Here is the question. At which pressure does the lattice parameter a of Li2O (antifluorite) reach 4.5698 Å, within 0.0080 Å? We answer it with PBE calculations in CP2K. The catch is that runs exist for 0, 2.5, 5 and 10 GPa and for nothing in between.

The first run is at 10 GPa. It gives 4.4906 Å. The value came out too low. What we know is that pressure usually shortens the lattice parameters. So 2.5 GPa is the sensible next step. It gives 4.6087 Å.

Draw a straight line through the last two runs. It hits the target at about 5.0 GPa. The nearest setting we can use is 5 GPa, and it gives 4.5652 Å. That result falls inside the tolerance. The search ends here, with three runs in total.

Every run described above is in the next table. The rows follow the order of the runs.

```
pressure (GPa)   a (Å)
10              4.4906
2.5             4.6087
5               4.5652
```